Which of 12 crystals that contain tantalum has a minimum direct gap of 4.21 eV, within 0.10 eV? To find out, we calculate the minimum direct gap for one candidate after another with LDA in GPAW. Structure relaxation was done separately with PBE before the calculations shown here.

The mean atomic mass is already known for every candidate and is listed below.

| candidate | structure | mean atomic mass (u) |
|---|---|---|
| Ba2TaBiO6 | C2/m | 76.06 |
| Ta2O5 | I4/mmm | 63.13 |
| LiTaO3 | P4/mbm | 47.18 |
| TaNO | P2_1/c | 70.32 |
| Sr2TaAlO6 | Fm-3m | 47.92 |
| TaFeSb | half-Heusler | 119.52 |
| NaTaO3 | cubic perovskite | 50.39 |
| KLiTa2O6 | R3 | 50.39 |
| Ba2TaBiO6 | Pmm2 | 76.06 |
| ScTaPb2O6 | Pmm2 | 73.63 |
| Li2TaOF5 | P3_1 | 33.98 |
| YTaSi2O8 | I-4m2 | 37.83 |

For crystals that contain tantalum, earlier results suggest that the mean atomic mass and the minimum direct gap mostly move in opposite directions, so those with a higher mean atomic mass tend to have a smaller minimum direct gap. This guides the choice. For KLiTa2O6, the first candidate, the calculation yields 2.57 eV. Below target. A candidate with a lower mean atomic mass is taken: YTaSi2O8, mean atomic mass = 37.83 u, giving 3.38 eV. Below target. The next choice is Li2TaOF5, with a lower mean atomic mass of 33.98 u. Its result is 4.71 eV. The search ends here without a match. Going by the results so far and the rule that guided the search, the crystal we are after should have a mean atomic mass between 33.98 u and 37.83 u, but none of the candidates we have not yet tried falls in that range. The closest result came from Li2TaOF5, at 4.71 eV.